A target electron affinity among sheets that contain selenium

The search covers 10 sheets that contain selenium and stops at one whose electron affinity is 4.382 eV, within 0.060 eV. Calculations use r2SCAN+D3(BJ) in GPAW, one candidate per run. Values of the band gap, known from earlier calculations, are available for every candidate:

\begin{tabular}{lrr}
\hline
candidate & form & band gap (eV) \\
\hline
ZrPtSn2Se8 & 2 layers & 0.664 \\
Zr3Se2S4 & single layer & 1.269 \\
Pt2SnSe4S2 & 2 layers & 1.471 \\
Bi2Se3 & 2 layers & 0.844 \\
BiSb3Te2Se4 & single layer & 1.129 \\
ZrSe3 & 2 layers & 0.677 \\
ZrHf3Se3S5 & single layer & 1.068 \\
GaSe & turned 180°, Se over Ga & 2.108 \\
W2Se3S & single layer & 1.746 \\
Zr2HfSe6 & single layer & 0.891 \\
\hline
\end{tabular}

Among sheets that contain selenium, a larger band gap mostly goes with a smaller electron affinity, according to earlier results. This guides the choice of candidates.

The first candidate is ZrSe3, with an electron affinity of 4.927 eV. To lower the result, the search moves to a larger band gap, choosing BiSb3Te2Se4 (1.129 eV). Its result is 4.624 eV. From the last two results, a linear estimate puts the target at about 1.490 eV in band gap. Among those left, Pt2SnSe4S2 is nearest at 1.471 eV, and its result is 4.555 eV. The result lies above the target. Next is W2Se3S, whose band gap of 1.746 eV is larger, and the calculation gives 3.701 eV. The search ends without a match. Based on the results so far and the rule that guided the search, the wanted crystal should have a band gap between 1.471 eV and 1.746 eV, but none of the untried candidates falls in this range. The closest result came from Pt2SnSe4S2, with 4.555 eV.